## Screening silicon-doped crystals for a chosen value of maximum gap near the Fermi level

The task is to find which of 12 silicon-doped crystals has a maximum gap near the Fermi level of 1.767 eV, within 0.060 eV. The maximum gap near the Fermi level is calculated for one candidate at a time, with PBE in VASP. We begin from the distances to the site's neighbours obtained in earlier calculations, shown for each candidate in the table that follows.

| candidate | crystal structure | defect | mean distance to neighbours (Å) |
|---|---|---|---|
| GaN | zinc blende | Si-doped, cell of 32 atoms | 1.80 |
| AlN | wurtzite | Si-doped, cell of 36 atoms | 2.27 |
| AlH3 | R-3c | Si-doped, −1.6% biaxial strain in the (0001) plane, cell of 64 atoms | 1.62 |
| ScNiSb | half-Heusler | Si-doped, cell of 24 atoms | 2.56 |
| Ga5As3P2 | R3m | Si-doped, cell of 30 atoms | 2.40 |
| Zn2PI | – | Si-doped, sheet, cell of 36 atoms | 2.39 |
| Ga4As3P | Amm2 | Si-doped, cell of 32 atoms | 2.41 |
| Zn2GeSnO6 | R3 | Si-doped, cell of 40 atoms | 1.85 |
| ScGaO3 | R3c | Si-doped, cell of 40 atoms | 1.85 |
| GeO2 | P4_2/mnm | Si-doped, cell of 24 atoms | 1.83 |
| GaAlN2 | P-4m2 | Si-doped, cell of 32 atoms | 2.28 |
| Al4Sb2AsP | R3m | Si-doped, cell of 32 atoms | 2.46 |

Earlier results for silicon-doped crystals show that those with a larger distance to the site's neighbours mostly have a smaller maximum gap near the Fermi level, and we use this to guide the choice of the next candidate.

Si-doped GaN is calculated first, and its maximum gap near the Fermi level is 1.596 eV. The result is too low, so we pick Si-doped AlH3, which has a smaller distance to the site's neighbours of 1.62 Å. Its calculation gives 1.763 eV. The search is thus finished after two runs, since this crystal is the one we set out to find.